Finding the pressure at which Sr2ZnN2 (I4/mmm) has a given volume per atom

Find the pressure for which the volume per atom of Sr2ZnN2 (I4/mmm) equals 15.57 Å³, within 0.20 Å³. The calculations use PBEsol and run in VASP 6.6.1. The allowed settings are 0, 5, 10 and 20 GPa. We cannot run a calculation at any other setting.

The first run is at 0 GPa. It gives 18.61 Å³. We have a value that is too high. It is known that pressure lowers the volume per atom. This points to 5 GPa as the next setting. That run gives 17.51 Å³. Draw a straight line through the last two results. It meets the target near 13.8 GPa. We run at 10 GPa, the closest setting. The result is 16.68 Å³. The last two runs define a straight line. On it, the target lies at roughly 16.7 GPa. The closest setting we can use is 20 GPa, which gives 15.45 Å³. The target of 15.57 Å³ is reached within the tolerance. The search ends after four runs.